Selecting a crystal from crystals that contain lutetium by its elastic constant C11

The task is to identify, among 12 crystals that contain lutetium, a crystal whose elastic constant C11 equals 151.41 GPa within 10.00 GPa. Calculations are performed with MACE-MPA-0 in MACE for one candidate at a time.

The following table lists the mean nearest-neighbour distance of each candidate, as known from earlier calculations.

| candidate | mean nearest-neighbour distance (Å) |
|---|---|
| LuYAl2O6 (Fm-3m) | 1.9947 |
| KLuTe2 (R-3m) | 3.1749 |
| LuHg (CsCl type) | 3.1581 |
| LuNbSi2O8 (I-4m2) | 1.7288 |
| LaLuBiSb (R3m) | 3.1447 |
| LuYBiSb (R3m) | 3.0831 |
| LuGaO3 (R3c) | 2.0027 |
| La2LuScO6 (P3m1) | 2.2360 |
| LuScTi2O6 (P-3m1) | 2.0359 |
| LuAl3 (Cu3Au type) | 2.9671 |
| LuTaSi2O8 (I-4m2) | 1.7263 |
| LaLuCu2Te2O2 (P4mm) | 2.4634 |

In earlier results for crystals that contain lutetium, those with a larger mean nearest-neighbour distance have mostly shown a lower elastic constant C11, and the selection of candidates relies on this. The calculation for LaLuBiSb, the first candidate, yields 90.77 GPa. To raise the value toward the target, a crystal with a smaller mean nearest-neighbour distance is chosen next: LuAl3, at 2.9671 Å, which gives 145.52 GPa. This crystal thus meets the target within the tolerance, which concludes the search after two runs.